The question for this part of the work was at what pressure the lattice parameter a of AlPt (P2_13) comes to 4.8568 Å, within 0.0020 Å. We answered it with PBEsol calculations in VASP. Our runs are restricted to 0, 1.5, 3 and 6 GPa, which means any answer must come from among these points.

We began at 0 GPa and obtained 4.8680 Å. Since pressure usually shortens the lattice parameters, and the value found so far was too high, the search shifted to 3 GPa, where the result was 4.8449 Å. The last two runs, joined by a straight line, point to about 1.5 GPa. At 1.5 GPa, the nearest setting we could use, the calculation gave 4.8563 Å. The result matches the target of 4.8568 Å within the tolerance, and with three runs made the search was finished.

To close this part of the report, the table below sets out each run in the order in which it was made.

```
pressure (GPa)   a (Å)
0               4.8680
3               4.8449
1.5             4.8563
```